We look for a crystal with a work function of 4.293 eV, within 0.090 eV, among 11 films that contain phosphorus. Each candidate is calculated separately with PBEsol, using VASP 6.6.1. The table below gives the mean nearest-neighbour distance of each candidate, taken from earlier calculations.

```
candidate          crystal structure                    film  mean nearest-neighbour distance (Å)
WP(100)                       I4_1md                   6.4 Å                               2.3805
Ca3Ag3AsP2(10-10)              P-62m                  18.1 Å                               2.7025
GaP(001)                   rock salt                   5.1 Å                               2.4377
Ca4SbPO(100)                    I4mm                   6.8 Å                               2.5229
ZrMoP2(010)                     Imm2                   6.8 Å                               2.4871
Y2Al3AsP(001)                      –  14 Å, P at the surface                               2.6595
Ca2P(10-11)                     R-3m                  10.6 Å                               2.7540
CoWP(001)                       Pnma                  13.4 Å                               2.2405
Hf2P2S(11-20)                  P-3m1                   7.5 Å                               2.4208
NbP(110)                      I4_1md                   3.5 Å                               2.4434
In3AsPN(100)                    Imm2                   8.0 Å                               2.3488
```

The search is guided by a trend seen in earlier results for films that contain phosphorus, where a larger mean nearest-neighbour distance mostly comes with a smaller work function.

The first calculation, for Ca4SbPO(100), yields a work function of 3.392 eV. To raise the value toward the target, we move to a smaller mean nearest-neighbour distance with WP(100), whose mean nearest-neighbour distance is 2.3805 Å. Its result is 4.965 eV. A straight line through the last two results puts the target at a mean nearest-neighbour distance of about 2.4413 Å. Of the candidates left, NbP(110) (2.4434 Å) comes nearest, and it gave 4.330 eV. This crystal meets the requirement, and the search is complete after three runs.